## Adjustment of biaxial strain in the (001) plane to meet a strain normal to the plane specification for RuO2 (rutile)

Target: a strain normal to the plane of −1.7 % for RuO2 (rutile), within 0.2 %. The setting varied is biaxial strain in the (001) plane, and the strain normal to the plane is calculated with r2SCAN using VASP. Runs are available only at -2.4, -1.2, +1.2 and +2.4 %.

At −2.4 %, the starting point, the result is 1.7 %. The value so far is too high. Since a crystal that is stretched in a plane usually gets thinner across it, the next run moves to +1.2 %, which gives −0.9 %.

The next setting comes from a straight line through the last two runs, which hits the target at roughly +2.3 %. Nearest available is +2.4 %, with −1.8 %. That is within tolerance of the target, so the search stops here.